# Selection of a crystal from films that contain barium by its electron affinity

This section identifies a crystal among 8 films that contain barium whose electron affinity equals 2.87 eV within 0.05 eV. Each candidate is calculated in turn with r2SCAN+rVV10 in the unnamed plane-wave code.

The table below gives the mean nearest-neighbour distance of every candidate from earlier calculations.

| candidate | crystal structure | film | mean nearest-neighbour distance (Å) |
|---|---|---|---|
| Ba3Lu2O6(101) | I4/mmm | 4.2 Å | 2.23 |
| Ba3Sc2O6(101) | I4/mmm | 12.1 Å | 2.19 |
| BaSrCa2Sb2O(100) | I4mm | 9.6 Å | 2.74 |
| BaMg2As2(11-20) | P-3m1 | 8.9 Å | 2.75 |
| BaMoO4(001) | I4_1/a | 9.5 Å | 1.93 |
| Ba4CdHgSn2(10-10) | R-3m | 3.5 Å | 3.36 |
| BaNiF6(11-20) | R-3m | 7.3 Å | 1.89 |
| Ba2YNbO6(110) | Fm-3m | 9.0 Å | 2.15 |

The choice of candidates follows a trend seen in earlier results for films that contain barium. In these, a larger mean nearest-neighbour distance usually comes with a smaller electron affinity.

Ba3Lu2O6(101) comes first, with a calculated electron affinity of 1.32 eV. To bring the value up, we move to BaNiF6(11-20), which has a smaller mean nearest-neighbour distance (1.89 Å). Its result is 6.89 eV. From a straight line through the two most recent results, the target corresponds to a mean nearest-neighbour distance of about 2.14 Å. The closest remaining crystal is Ba2YNbO6(110) (2.15 Å), with a result of 2.90 eV. With this result inside the tolerance, the search identifies this crystal and concludes after three runs.